The question is at which pressure the lattice parameter a of CdPbSeS (P-6m2) reaches 4.73 Å, within 0.01 Å. Calculations with PBE+D3(BJ) in GPAW provide the answer. Calculations are available only at 0, 1.5, 3 and 6 GPa, so the search is confined to these settings.

Starting at 0 GPa, the calculation gives 4.75 Å.

Because pressure usually shortens the lattice parameters, a result that is too high points to the side of the range where 3 GPa lies, and the run at that setting gave 4.65 Å.

Since the target falls between the values obtained at 0 GPa and 3 GPa, the setting 1.5 GPa is tried next, yielding 4.69 Å.

Although the target of 4.73 Å lies between the values obtained at the neighbouring settings 0 GPa and 1.5 GPa, neither value is within the tolerance, so the search found no setting. The nearest result, 4.75 Å, belongs to 0 GPa, and interpolating along a straight line gives about 0.5 GPa as the point where the target would be reached.